The pressure is sought at which KNbO3 (R3m) has a c-axis lattice thermal conductivity at 300 K of 8.69 W/(m K) (tolerance 0.10 W/(m K)). Runs are done with PET-OMAD-S in UPET. Runs can only be made at the following settings: 0, 2, 4 and 6 GPa.

A first run at 4 GPa gives a value of 10.25 W/(m K). Since the value is too high and one run does not show the trend, the next run is at 2 GPa. Result: 9.53 W/(m K). By a linear estimate the target lies at about -0.3 GPa. The nearest setting, 0 GPa, is run next and gives 8.71 W/(m K). This agrees with the target within tolerance, which ends the search.